Setting the minimum optical phonon frequency of YSc2InN4 (I4/mmm) by strain along [100] under uniaxial stress

This search determines the strain along [100] under uniaxial stress that brings the minimum optical phonon frequency of YSc2InN4 (I4/mmm) to 162.69 cm⁻¹ (tolerance 2.00 cm⁻¹). Each run is a PET-MAD-S 1.6 calculation in UPET. Runs are available only at 0, +0.75, +1.5 and +2.25 %.

At +1.5 %, the starting point, the result is 144.31 cm⁻¹. The result is below the target. To learn the direction, a run at +0.75 % follows, which gives 154.68 cm⁻¹. A straight line through the last two runs reaches the target at about +0.17 %. The nearest available setting, 0 %, gives 161.71 cm⁻¹. This meets the target of 162.69 cm⁻¹ within the allowed deviation. No further runs are needed.